Crystals of four elements screened for effective electron mass

The search looks among 12 crystals of four elements for one with an effective electron mass of 0.281 mₑ ± 0.040 mₑ. Candidates are calculated one by one with mBJ in VASP. The structures had been relaxed with r2SCAN before these calculations.

The table below lists the minimum direct gap of every candidate, taken from earlier calculations.

```
candidate    structure  minimum direct gap (eV)
Cd3Hg3SeS5        P3m1                    1.147
AlAgHg2Se4       I-42m                    0.949
Sc3Al2GaN6        Pmm2                    1.913
Hf2SiSnO8         Cmm2                    4.813
Sc2AlInO6        P-6m2                    4.524
Sr2HfPbO6        Fm-3m                    3.969
TiTeH2O6           R-3                    3.496
Zn2Pb3Te4Se       C2/m                    0.864
SrZrAl2O6          R32                    4.151
LaYMgO4           I4mm                    4.228
Sr2ZrHfO6        Fm-3m                    4.715
Ba2Sn3PbO9      P4/mmm                    3.303
```

Within crystals of four elements, earlier results link a larger minimum direct gap to a larger effective electron mass in most cases. Candidates are chosen with this in mind.

We start with SrZrAl2O6: 1.540 mₑ. Since the value is above the target, the next candidate has a smaller minimum direct gap: Zn2Pb3Te4Se at 0.864 eV, giving 0.280 mₑ. This is the crystal the search was looking for.